**A search of crystals that contain silicon for a specified density**

Using PET-OMat-S in UPET, the density is calculated for one candidate after another, in order to find which of 11 crystals that contain silicon reaches 12.37 g/cm³ within 0.30 g/cm³. Already known for all candidates is the mean atomic mass, listed in the table below.

\begin{tabular}{lrr}
\hline
candidate & structure & mean atomic mass (u) \\
\hline
MnNiSi & P6\_3/mmc & 47 \\
HfCoNiSi2 & F222 & 70 \\
NiPtSiGe & P2\_1/m & 89 \\
Mg4HfSi2SnN8 & P1 & 35 \\
Si3SnC2 & P3m1 & 38 \\
Nb3Si & Pm-3n & 77 \\
Pd3Pt2IrSi3 & Pm & 110 \\
Ir2SiGe & P2\_1 & 121 \\
LiCdAgSiSe4 & I-4 & 71 \\
MgAg2SiTe4 & I-4 & 97 \\
ZrTi2PdSi4 & Pmmm & 51 \\
\hline
\end{tabular}

Earlier results for crystals that contain silicon show that those with a higher mean atomic mass mostly have a higher density. This guides the choice of candidates.

Starting with NiPtSiGe, the calculated density is 10.04 g/cm³.

To raise the result, the search moves to a higher mean atomic mass: Pd3Pt2IrSi3, with 110 u, gives 12.40 g/cm³.

The search is thus complete: this crystal meets the requirement within the tolerance.